From 8 crystals of space group P2/m, a crystal with a band gap of 1.0 eV, within 0.1 eV, is to be found. Candidates are calculated singly with HSEsol in VASP 6.6.1. The calculations were based on structures previously relaxed with r2SCAN+D3(BJ).

Known values of the mean atomic mass for all candidates are as follows.

| candidate | mean atomic mass (u) |
|---|---|
| HfSnS4 | 70.9 |
| ZrTiTe4 | 108.2 |
| VSnSe4 | 80.9 |
| HfPtS4 | 83.6 |
| HfPtTe4 | 147.3 |
| HfTiSe4 | 90.4 |
| HfPtSe4 | 114.9 |
| ZrHfTi2S8 | 51.8 |

Among crystals of space group P2/m, a higher mean atomic mass has mostly been found together with a smaller band gap in earlier calculations, and the search is guided accordingly.

The first candidate is HfSnS4, with a band gap of 0.7 eV.

Too low. A lower mean atomic mass is chosen next, that of ZrHfTi2S8 (51.8 u), which yields 1.0 eV.

The search ends with ZrHfTi2S8, whose value of 1.0 eV meets the target of 1.0 eV after two runs.